## Selecting from films that contain aluminium a crystal of given electron affinity

The task is to find one of 10 films that contain aluminium whose electron affinity is 3.76 eV, within 0.05 eV. The electron affinity is obtained from calculations with r2SCAN in the unnamed code, made for a single candidate at a time. The crystal structures used here had been relaxed beforehand with PBE. For each of the candidates, the band gap has been determined in previous calculations. The values are as follows.

```
candidate,crystal structure,film,band gap (eV)
Al4SiC2(11-20),R-3m,3.6 Å,0.957
GaAlSb2(11-20),R3m,13.2 Å,0.906
Al2Ga3SbAs4(010),Imm2,6.2 Å,0.215
AlBAs2(11-20),R3m,16.7 Å,0.521
ScAlGaN3(010),C2/c,4.6 Å,1.075
Al5P3N2(11-20),R3m,7.2 Å,1.903
Al2Ga2InSb5(11-20),R3m,4.5 Å,1.402
AlInO3(11-20),R3m,9.8 Å,1.777
Al2O3(100),Pbcn,14.2 Å,4.735
AlGaIn3Sb3N2(010),Cm,8.0 Å,0.597
```

Earlier results for films that contain aluminium show that those with a larger band gap mostly have a smaller electron affinity. This guides the choice among the candidates.

We begin with AlInO3(11-20), for which the calculation gives 4.20 eV. This is too high, so a crystal with a larger band gap comes next: Al5P3N2(11-20), whose band gap is 1.903 eV. It gives 3.76 eV. With this value inside the tolerance, the crystal in question has been found.